We search among 12 crystals of space group P3m1 for one whose effective hole mass equals 0.40 mₑ to within 0.04 mₑ. Each candidate is calculated in turn, using PBE+D3(BJ) in Quantum ESPRESSO. The table below lists, for each candidate, the minimum direct gap obtained in earlier calculations.

```
candidate  minimum direct gap (eV)
GaIn3Se3S                     0.46
Al4Te2SeS                     1.38
In4SeS3                       0.65
Al4Se3S                       2.21
SnPbP2                        0.76
Zn2BrCl3                      3.21
Sn2SeS3                       1.04
Ca2BrCl3                      5.28
Ga7InSe8                      0.61
Mg2BrCl3                      4.61
NaSbTe2                       0.50
Li4I3Cl                       4.38
```

Among crystals of space group P3m1, a larger minimum direct gap has mostly gone together with a larger effective hole mass in earlier results, and the search uses this to decide which candidate to try. The first candidate is In4SeS3, and its effective hole mass comes out as 0.22 mₑ. That result is too low, so a crystal with a larger minimum direct gap comes next: Al4Te2SeS, whose minimum direct gap is 1.38 eV. It gives 0.38 mₑ. With that, the search is over, since this crystal matches the target within the tolerance after two runs.